Finding the strain along [100] under uniaxial stress that gives SiGe2C (P-4m2) the volume per atom we want

At what strain along [100] under uniaxial stress does the volume per atom of SiGe2C (P-4m2) reach 17.096 Å³, to within 0.008 Å³? In this example we answer that question with PBE calculations in CP2K 2026.2. Each calculation has to use one of the settings listed here: 0, +0.5, +1 and +1.5 %.

At +0.5 %, the first run comes out at 17.039 Å³.

So far the value is too low. Since stretching a crystal usually gives it more volume, the next setting to try is +1.5 %, which gives 17.143 Å³.

Using a linear estimate based on the last two runs, the target should lie at about +1.05 %. We try +1 %, the nearest available setting, which gives 17.091 Å³.

That is close enough to the target of 17.096 Å³, and we can stop.